Selecting among crystals of three elements by minimum direct gap

Which of 9 crystals of three elements reaches a minimum direct gap of 0.483 eV, within 0.090 eV? Candidates are calculated one after another with LDA in ABINIT 10.8.3.

The table lists the mean nearest-neighbour distance of every candidate, taken from earlier calculations.

```
candidate	structure	mean nearest-neighbour distance (Å)
Ta2PbO6	P-31m	2.03
BiAsO4	I4_1/a	1.81
Ga2InN3	P3m1	1.95
TiCoSb	half-Heusler	2.50
LiBeP	P4/nmm	2.30
YGa5N6	P3m1	1.95
BaHgO2	R-3m	2.11
LiAgS	half-Heusler	2.52
Mg2HgS3	P3m1	2.44
```

Earlier results for crystals of three elements mostly pair a larger mean nearest-neighbour distance with a smaller minimum direct gap. The next candidate is chosen on that basis.

1. Starting with YGa5N6, the calculated minimum direct gap is 1.847 eV.
2. The value is too high. LiBeP, whose mean nearest-neighbour distance is larger at 2.30 Å, gives 1.546 eV.
3. To bring the value down, LiAgS (mean nearest-neighbour distance 2.52 Å, so larger) is tried: 0.424 eV.

This is close enough to 0.483 eV. The crystal sought has been found after three runs.